Finding a target change in volume per atom among point defects in crystals that contain arsenic

Among 11 point defects in crystals that contain arsenic, one with a change in volume per atom of -2.4 %, within 0.1 %, is sought. Calculations use MACE-MPA-0 in MACE 0.3.16, for one candidate at a time. Earlier calculations provide the distance to the site's neighbours for each candidate, as listed in the table.

\begin{tabular}{lrrr}
\hline
candidate & crystal structure & defect & mean distance to neighbours (Å) \\
\hline
AlGa3In2As6 & P3m1 & Mg-doped, cell of 48 atoms & 2.6025 \\
InAs & zinc blende & Fe-doped, cell of 32 atoms & 2.4659 \\
Al5GaAs2P4 & Cm & 8.33\% C & 2.0301 \\
RbZn4As3 & P4/mmm & Sb-doped, cell of 32 atoms & 2.7867 \\
AlGaSbAs & P3m1 & Cd-doped, cell of 36 atoms & 2.7353 \\
GaInAs2 & R3m & 14.3\% Zn, −1\% biaxial strain in the (0001) plane & 2.4503 \\
Cu3AsS4 & I-42m & Sb-doped, cell of 32 atoms & 2.5860 \\
ZnAlAsSe & R3m & Br-doped, cell of 28 atoms & 2.7450 \\
Al5SbAs4 & R3m & P-doped, cell of 30 atoms & 2.4066 \\
Ga4SbAsP2 & R3m & Si-doped, cell of 32 atoms & 2.3773 \\
AlAs & zinc blende & P-doped, cell of 32 atoms & 2.3983 \\
\hline
\end{tabular}

Among point defects in crystals that contain arsenic, earlier results link a larger distance to the site's neighbours to a larger change in volume per atom in most cases. This guides the search.

For Sb-doped Cu3AsS4, the first candidate, the change in volume per atom is 2.4 %. Since the result is too high, Al5GaAs2P4 with 8.33% C comes next. Its distance to the site's neighbours of 2.0301 Å is smaller. The calculation gives -2.4 %. This meets the target of -2.4 %, so the search ends here.